The task is to find, among 11 molybdenum vacancies in crystals that contain selenium, one whose defect formation energy is 5.31 eV to within 0.08 eV. Each candidate is calculated in turn with PBE+D3(BJ) in GPAW 26.7.0.

Before starting, it helps to look at what is already known. The outward shift of the neighbours of each candidate has been calculated before and is given below.

| candidate | crystal structure | defect | mean outward shift of neighbours (Å) |
|---|---|---|---|
| Mo4SeS7 | Pm | Mo vacancy (site 1 of 4), cell of 23 atoms | -0.02 |
| W2Mo2Se3S5 | P3m1 | Mo vacancy (site 1 of 2), cell of 35 atoms | 0.07 |
| Mo2TeSe3 | P3m1 | Mo vacancy (next to 3 Se and 3 Te), cell of 23 atoms | -0.09 |
| Mo4TeSe7 | Pm | Mo vacancy (site 2 of 4), cell of 23 atoms | -0.08 |
| Ta2Mo2Se7S | P3m1 | Mo vacancy (site 1 of 2), cell of 35 atoms | 0.01 |
| TaMoSeS3 | P3m1 | Mo vacancy, cell of 23 atoms | -0.01 |
| MoSe2 | P6_3/mmc | Mo vacancy, cell of 23 atoms | -0.07 |
| MoSeS | Cm | Mo vacancy (site 2 of 3), cell of 26 atoms | -0.02 |
| Mo4Te2Se3S3 | Pm | Mo vacancy (site 1 of 4), cell of 23 atoms | 0.04 |
| Mo2TeSeS2 | P3m1 | Mo vacancy (next to 3 S and 3 Se), cell of 23 atoms | -0.03 |
| Mo2Se3S | P3m1 | Mo vacancy (next to 3 S and 3 Se), cell of 23 atoms | -0.03 |

Among molybdenum vacancies in crystals that contain selenium, a larger outward shift of the neighbours has mostly gone with a higher defect formation energy in earlier results. This tells us where to look first.

1. For the Mo vacancy in Mo2Se3S, our first candidate, the calculation gives 5.83 eV.
2. That is too high, so we turn to a crystal with a smaller outward shift of the neighbours: the Mo vacancy in MoSe2, with -0.07 Å. It gives 5.28 eV.

This result agrees with 5.31 eV within the tolerance, and the search ends with this crystal after two runs.